# A search among crystals that contain cadmium for a prescribed band gap

Which of 14 crystals that contain cadmium has a band gap of 0.53 eV, within 0.09 eV? To answer this, the band gap is calculated candidate by candidate at the vdW-DF-cx level using SIESTA 5.4.2.

Previously computed values of the formation energy are collected for all candidates in the following table.

| candidate | structure | formation energy (eV/atom) |
|---|---|---|
| Zr10AlCd6Sn | P-31m | −0.1417 |
| RbCdSb | P4/nmm | −0.4554 |
| AlCdSbSe | R3m | −0.3822 |
| CdPbS2 | Cm | −0.6309 |
| Mg2Cd3Te4Se | R3m | −0.5462 |
| Cd2I3Cl | R-3m | −1.0650 |
| CdAg5Sn2 | Pmm2 | −0.0280 |
| Mg4ZnCdAs4 | Pm | −0.4715 |
| Mg2ZnCdS4 | Cm | −1.1479 |
| ZnCdAs4 | F222 | −0.0174 |
| Sc4ZnCdO8 | F-43m | −3.1353 |
| Cd6Mo | Fm-3m | 0.1651 |
| Cd2Pb | antifluorite | 0.2636 |
| ZnCd2SeS2 | Imm2 | −0.6813 |

Among crystals that contain cadmium, previous calculations show that a higher formation energy generally accompanies a smaller band gap. The selection is informed by this correlation.

The search starts with Mg2ZnCdS4, yielding 2.15 eV. As this exceeds the target, a crystal with a higher formation energy is chosen next: Cd2Pb, with 0.2636 eV/atom, which gives 0.00 eV. The last two results, joined by a straight line, point to a formation energy of about −0.0844 eV/atom. Among the candidates left, CdAg5Sn2 is nearest, with −0.0280 eV/atom, and gives 0.00 eV. Since the result lies below the target, the next candidate should have a lower formation energy. The choice is Mg4ZnCdAs4 (−0.4715 eV/atom), giving 0.49 eV. This crystal therefore meets the criterion of 0.53 eV, and the search concludes after four runs.